Finding the share of B replaced by Al at which BN (zinc blende) has the wanted maximum zone-centre vibration frequency

For BN (zinc blende), the task is to tune the share of B replaced by Al until the maximum zone-centre vibration frequency is 705 cm⁻¹, within 20 cm⁻¹. Each setting is calculated with PBE in VASP. We can run the calculation at 0, 25, 50, 75 and 100 %, but not at settings between these values.

The first run, at 75 %, gives 752 cm⁻¹. This is too high. A single run says nothing about which way the value moves, so we tried 25 % as well and got 1011 cm⁻¹. The last step went the wrong way, so the next run is at 100 %, on the other side. It gives 696 cm⁻¹. That result falls inside the tolerance, and the search ends after three runs. If we interpolate between the runs, the setting for exactly 705 cm⁻¹ comes out near 96.0 %.

Here is the full list of runs described in this section, in the order in which they were carried out.

| share replaced (%) | max. vibration at Γ (cm⁻¹) |
|---|---|
| 75 | 752 |
| 25 | 1011 |
| 100 | 696 |